## Searching crystals of space group I4/mmm for a crystal with a wanted formation energy

Using SevenNet 0.13.0 with SevenNet-0, we calculate the formation energy of 10 crystals of space group I4/mmm, one at a time, until one reaches -0.5552 eV/atom within 0.0900 eV/atom.

The table below lists the mean nearest-neighbour distance for every candidate, taken from earlier calculations.

```
candidate	mean nearest-neighbour distance (Å)
TiAu2	2.8072
Sr2ZnCu2S2O2	2.3292
Ni3Cu	2.4937
Nb2S5	2.3303
Zr2HfO6	2.2146
AlNi12Si2Ge	2.4583
W3Mo2	2.7434
ScAl2GaAs4	2.6841
Fe2PdPt	2.6758
SrLa2Cu2O6	2.1354
```

For crystals of space group I4/mmm, earlier results suggest that the formation energy is mostly higher where the mean nearest-neighbour distance is larger, and the search follows this trend.

The first candidate is AlNi12Si2Ge, with a formation energy of -0.4121 eV/atom. To bring the value down, the search moves to a smaller mean nearest-neighbour distance and takes Nb2S5 (2.3303 Å), which gives -0.5827 eV/atom. That matches the target of -0.5552 eV/atom, so this is the crystal sought.